Calculations with rSCAN in GPAW are used to search 9 crystals that contain thallium for one with a band gap of 0.89 eV, within 0.10 eV. Only one candidate is calculated at a time. Earlier calculations provide the volume per atom for every candidate, as given in the following table.

| candidate | structure | volume per atom (Å³) |
|---|---|---|
| TlI | rock salt | 43.601 |
| LuTl3 | Cu3Au type | 25.741 |
| TlCuTe2 | P-4m2 | 31.356 |
| InTlTe2 | I4/mcm | 34.031 |
| TlBr | rock salt | 37.040 |
| TlCl | rock salt | 32.898 |
| TlCuS2 | P-4m2 | 22.212 |
| YTlTe2 | I4/mcm | 36.021 |
| TlSe | P6_3/mmc | 33.117 |

Earlier results for crystals that contain thallium show a tendency for a larger volume per atom to go with a larger band gap, and this tendency guides the search. The search is begun with TlSe, for which 0.00 eV is obtained. The value lies below the target. A candidate with a larger volume per atom is therefore needed, and TlBr, with 37.040 Å³, is calculated, giving 2.39 eV. The linear estimate from the last two results is a volume per atom of about 34.578 Å³. Since InTlTe2, at 34.031 Å³, is the closest candidate remaining, it is calculated next, giving 0.88 eV. The search is concluded here, as this crystal gives the required value.